Question: which strain along [001] under uniaxial stress brings the maximum zone-centre phonon frequency without LO shift of TiSi (Cmmm) to 360 cm⁻¹, within 1 cm⁻¹? Method: PBE in CP2K. Runs are available only at -3.6, -2.4, -1.2 and 0 %.

Starting at −3.6 % gives a value of 373 cm⁻¹.

The first run sat at the edge of the available settings. It came out too high. Settings on only one side are left to try. The run with −1.2 % gives 360 cm⁻¹.

The result meets the target within the tolerance. No further runs are needed.